**Adjustment of the density of ZrHfTiN3 (I4mm) through the biaxial strain in the (100) plane**

For ZrHfTiN3 (I4mm), the biaxial strain in the (100) plane is sought at which a density of 8.571 g/cm³ is obtained, with a tolerance of 0.010 g/cm³. All runs were carried out with SevenNet-l3i5 in SevenNet. Runs can be carried out at 0, +0.75, +1.5 and +2.25 % and at no other settings.

The initial run is performed at 0 % and gives 8.794 g/cm³. It is known that stretching a crystal usually lowers its density. With the value so far too high, +1.5 % was therefore calculated next, giving 8.642 g/cm³.

A linear estimate from the last two runs places the target at about +2.20 %. The calculation is therefore performed at +2.25 %, the closest available setting, and yields 8.566 g/cm³. This is within the tolerance of the target, 8.571 g/cm³, and the search was ended after three runs.